**Determination of the strain along [110] under uniaxial stress that sets the mean nearest-neighbour distance of Ca3SbN (Pm-3m)**

This section determines the strain along [110] under uniaxial stress for which Ca3SbN (Pm-3m) has a mean nearest-neighbour distance of 2.6197 Å, with a tolerance of 0.0010 Å. The calculations were done with CP2K at the PBE level. Settings other than -2, -1, 0, +1 and +2 % cannot be run.

A first calculation at 0 % yields 2.6437 Å. The last value is too high. Because stretching a crystal usually moves its atoms apart, the search moves to -2 %. The result there is 2.6193 Å. This meets the target of 2.6197 Å within the tolerance, and the search stops here.